The aim here is to find the biaxial strain in the (100) plane at which MnFe2PdB2 (Cmm2) has a mean nearest-neighbour distance of 2.188 Å, within 0.001 Å. The mean nearest-neighbour distance was calculated with PBEsol in VASP 6.6.1. Only the settings 0, +1, +2 and +3 % are accessible in these calculations.

The search begins at 0 %, with a result of 2.161 Å. At this point the value is too low. It is known that stretching a crystal usually moves its atoms apart. Following this, we chose +2 %, which gives 2.185 Å. The value approached the target without reaching it, so the next run is further along, at +3 %. This yields 2.188 Å. This value is close enough to the target of 2.188 Å, and no further runs are needed.